To find the thickness of a film with (110) faces at which AlAs (zinc blende) has a minimum direct gap of 1.23 eV, within 0.05 eV, a series of PBE+D3 calculations was run in SIESTA. All crystals were first relaxed with PBEsol, and the calculations were then performed on the relaxed structures. Runs can be performed at 6, 10, 14.1 and 18.1 Å, and at no settings in between.

The search begins at 18.1 Å, with a result of 1.53 eV. The opening run sat at one end of the available settings, and the value it produced was too high. The remaining candidates all lie on one side, so 14.1 Å comes next. Its result is 1.38 eV. Since the change was in the right direction but too small, the next calculation goes further, to 10 Å, and gives 1.26 eV. The value is close enough to the target, and the search ends after three runs.